We want to know at which strain along [100] under uniaxial stress the uniaxial stress of Sn2Pb3S5 (C2/m) reaches 0.6 GPa, within 0.1 GPa. We answer this with PET-OMAD-S calculations in UPET. Runs are available at -1.6, -0.8, +0.8 and +1.6 % and at no other settings.

The first run, at −0.8 %, gives −0.3 GPa.

The value obtained so far is too low. Since more stretching needs more tensile stress, the next run uses +1.6 %, which gives 0.6 GPa. That is within the tolerance, and the search stops here, after two runs in total.